Goal: find which of 13 crystals that contain silver has a maximum zone-centre phonon frequency without LO shift of 327.55 cm⁻¹, within 7.00 cm⁻¹. Candidates are calculated one at a time with PET-OMat-S in UPET.

The candidates and their known mean atomic masses are listed below.

```
candidate           mean atomic mass (u)
Y2MgNiAg (Cmmm)                    73.74
Zr3Cd2Ag3 (Pmm2)                  102.76
AlCoAg (P3m1)                      64.59
Cu2AgRh (P3m1)                     84.47
Ag2As2PBr (Pmn2_1)                 79.41
AgAu2Sb (P-6m2)                   155.89
In2NiAg (F-43m)                    99.05
Li2InAg (F-43m)                    59.14
LuAgS2 (I4_1/amd)                  86.74
NaAgO2 (C2/m)                      40.71
AgHgPd2 (C2/m)                    130.32
AlCu5AgSn (R3m)                    71.41
CaMgAgN (F-43m)                    46.57
```

Among crystals that contain silver, a higher mean atomic mass has mostly gone with a lower maximum zone-centre phonon frequency without LO shift in earlier results, and the choice follows this.

Cu2AgRh comes first and gives 238.40 cm⁻¹. Too low. We move to a lower mean atomic mass and take Li2InAg (59.14 u), which gives 330.14 cm⁻¹. The target of 327.55 cm⁻¹ is met, and the search ends with this crystal.